Candidate selection for a required band gap among crystals that contain germanium

We require a crystal, from 13 crystals that contain germanium, whose band gap is 3.68 eV (tolerance 0.20 eV). Each candidate is calculated in turn with Quantum ESPRESSO 7.5 at the AM05 level. The geometries used here are those obtained from an earlier relaxation with PBEsol.

Known values of mean atomic mass for the candidates are as follows.

```json
[
  {"candidate": "TiGeO4 (Pmma)", "mean atomic mass (u)": 30.75},
  {"candidate": "GeSn3O8 (R3m)", "mean atomic mass (u)": 46.40},
  {"candidate": "TiGeSn2O8 (R3m)", "mean atomic mass (u)": 40.49},
  {"candidate": "Si2GeO6 (C2)", "mean atomic mass (u)": 24.98},
  {"candidate": "Pd2SiGe (P2_1/m)", "mean atomic mass (u)": 78.39},
  {"candidate": "Cr3Ge (Pm-3n)", "mean atomic mass (u)": 57.15},
  {"candidate": "Tl2GeSnCl6 (P4/mmm)", "mean atomic mass (u)": 81.28},
  {"candidate": "GeO2 (rutile)", "mean atomic mass (u)": 34.88},
  {"candidate": "Co2Pt2SiGe3 (Pm)", "mean atomic mass (u)": 94.25},
  {"candidate": "Ge4SnTe4Se (Cm)", "mean atomic mass (u)": 99.86},
  {"candidate": "MgGeO3 (R-3)", "mean atomic mass (u)": 28.99},
  {"candidate": "Mo3Ge (Pm-3n)", "mean atomic mass (u)": 90.12},
  {"candidate": "GeO2 (P3_121)", "mean atomic mass (u)": 34.88}
]
```

The selection draws on earlier results for crystals that contain germanium, in which a higher mean atomic mass has mostly been accompanied by a smaller band gap. Ge4SnTe4Se was calculated first and gives 0.28 eV. Next comes GeSn3O8, chosen for its lower mean atomic mass of 46.40 u because the last result was too low, and it yields 1.59 eV. The value falls short of the target. We therefore moved to Si2GeO6, whose mean atomic mass is lower at 24.98 u, and obtained 4.75 eV. The last two results, joined by a straight line, point to a mean atomic mass of about 32.23 u. TiGeO4, with 30.75 u, is the closest remaining candidate and gives 2.16 eV. The straight line through the two latest results meets the target at a mean atomic mass of about 27.36 u. Among the remaining crystals MgGeO3, with 28.99 u, is closest, and its result is 3.93 eV. Outcome: no match found. The guiding rule, taken together with the results so far, places the mean atomic mass of the required crystal between 28.99 u and 30.75 u. No untried candidate lies in that interval. Closest result recorded: MgGeO3, with 3.93 eV.